**Finding a crystal with a target effective hole mass among crystals that contain niobium**

We search 15 crystals that contain niobium for an effective hole mass of 1.2 mₑ, allowing 0.1 mₑ. The effective hole mass of each candidate is computed separately with PBEsol in CP2K. Earlier calculations give the band gap of each candidate:

| candidate | structure | band gap (eV) |
|---|---|---|
| Y2TaNbO8 | P1 | 2.65 |
| K3TaNb2O9 | P4mm | 1.42 |
| La3YTa2Nb2O16 | C2 | 3.62 |
| LaScTaNbO8 | I-4 | 3.57 |
| NbBiO4 | P-4m2 | 0.43 |
| LuScNb2O8 | P2 | 3.46 |
| NbNO5 | P4/nmm | 1.67 |
| Na2NbBiO6 | R-3 | 0.92 |
| Ba3SrTaNbS9 | P3m1 | 0.37 |
| ScNbO4 | P-4m2 | 1.75 |
| TaNbAg2O6 | R-3 | 1.25 |
| NbInPb2O6 | P4/mmm | 0.83 |
| MgTaNbO6 | P4_2nm | 2.45 |
| NbVO5 | Pmn2_1 | 1.63 |
| Nb2Fe2SbAs | P-4m2 | 0.39 |

For crystals that contain niobium, earlier results link a larger band gap to a larger effective hole mass in most cases. Candidates are picked with this in mind.

1. First, LaScTaNbO8: the result is 1.7 mₑ.
2. Since the value is above the target, we turn to Y2TaNbO8, with a smaller band gap of 2.65 eV. It returns 1.7 mₑ.
3. This is too high, so the next candidate has a smaller band gap: ScNbO4, with 1.75 eV. It gives 1.2 mₑ.

This is within the tolerance, so this crystal is the one sought.